## Selecting from crystals that contain mercury by linear thermal expansion coefficient at 300 K

Sought: a crystal among 8 crystals that contain mercury with a linear thermal expansion coefficient at 300 K of 11 ×10⁻⁶/K, to within 1 ×10⁻⁶/K. Calculations use r2SCAN in VASP, one candidate after another. From earlier calculations, the bulk modulus of every candidate is already known.

```
candidate   structure  bulk modulus (GPa)
Cu2HgSiS4       I-42m                81.0
Cu2HgSiTe4      I-42m                53.2
HgTe           P3_221                13.9
HgSe           P3_221                16.2
CaHgO2           R-3m                76.4
MgHgO2           R-3m               109.2
Cu2HgSiSe4      I-42m                67.1
HgS            P3_221                17.6
```

Earlier results for crystals that contain mercury show that those with a higher bulk modulus mostly have a smaller linear thermal expansion coefficient at 300 K, and this guides the choice.

Cu2HgSiSe4 comes first. Its linear thermal expansion coefficient at 300 K is 9 ×10⁻⁶/K. The value falls short, so the next candidate has a lower bulk modulus: Cu2HgSiTe4 (53.2 GPa), giving 10 ×10⁻⁶/K. This crystal is the one that was looked for, so the search ends here.